This section records a search for the share of Si replaced by Pb at which the volume per atom of Si3Ge4Sn (Amm2) equals 29.4 Å³ to within 0.4 Å³. All runs used PBE in the unnamed plane-wave code. Calculations are possible at 0, 33.3, 66.7 and 100 % only, and at no other setting.

The first run, at 33.3 %, gives 26.5 Å³.

That is too low, and one run does not show which way to go, so I made a second run at 0 %. It gives 23.8 Å³.

A straight line through the last two runs reaches the target at about 69 %. The nearest setting available is 66.7 %, which gives 29.4 Å³.

That is close enough to 29.4 Å³. The search ends at 66.7 %, with 29.4 Å³.

The runs described above are listed below in chronological order.

```
share replaced (%)  volume per atom (Å³)
33.3                                26.5
0                                   23.8
66.7                                29.4
```